Calculations with PBE+D3(BJ) in VASP determine at which pressure the volume per atom of CdSn3O4 (Pmm2) comes to 15.4 Å³ within 0.1 Å³. The available settings are limited to 0, 1.5, 3, 4.5 and 6 GPa.

Our starting point is 0 GPa, with a result of 17.1 Å³. We know that pressure lowers the volume per atom. As the present value is too high, the search continues with 3 GPa and obtains 16.0 Å³.

A linear estimate from the last two runs places the target near 4.6 GPa. We run the closest available setting, 4.5 GPa, and obtain 15.6 Å³. We extend the step to 6 GPa, since the last change is in the right direction but insufficient. The result is 15.3 Å³. The search therefore ends after four runs, since the result falls within the tolerance.

The next table records the complete sequence of runs described in this section, in the order in which we made them.

```
pressure (GPa)  volume per atom (Å³)
0                               17.1
3                               16.0
4.5                             15.6
6                               15.3
```